Searching crystals of space group Pm-3m that contain selenium for a wanted density

Out of 12 crystals of space group Pm-3m that contain selenium, which one has a density of 7.66 g/cm³ (within 0.20 g/cm³)? To find out, we calculated the density for the candidates one after the other, using r2SCAN in VASP. We already have the mean atomic mass for all candidates. It is given in the following table.

| candidate | mean atomic mass (u) |
|---|---|
| Ca4SeS3 | 41.93 |
| AlIn3Se4 | 85.92 |
| ZnPb3Se4 | 125.36 |
| Pb4SeS3 | 125.49 |
| Ca4Se3S | 53.66 |
| Ca3SnSe4 | 69.35 |
| Sr4Se3S | 77.43 |
| Se | 78.97 |
| Ba3GeSe4 | 100.06 |
| Sn4Se3S | 92.98 |
| Mg3PbSe4 | 74.50 |
| CaSn3Se4 | 89.01 |

Our choice was guided by earlier results for crystals of space group Pm-3m that contain selenium, where those with a higher mean atomic mass mostly also have a higher density.

First we calculated Sn4Se3S: 5.86 g/cm³. The value is below the target, so we picked ZnPb3Se4, which has a higher mean atomic mass (125.36 u). Its result is 7.65 g/cm³. So this is the crystal we were looking for.